**Biaxial strain in the (001) plane required for a given density of GaIn2SbAs2 (Imm2)**

At which biaxial strain in the (001) plane does the density of GaIn2SbAs2 (Imm2) equal 5.23 g/cm³, within 0.01 g/cm³? PBE calculations in VASP are used to answer this. Runs are available at -1.5, -0.75, 0, +0.75 and +1.5 % and at no intermediate or further settings.

The first run, at 0 %, gives 5.31 g/cm³. The result so far is too high. Since stretching a crystal usually lowers its density, the next run used +0.75 %, which gave 5.27 g/cm³. Drawing a straight line through the last two points puts the target near +1.50 %. The run at +1.5 %, the nearest available setting, gives 5.23 g/cm³. This meets the target within the tolerance. The search stops here, with three runs made in total.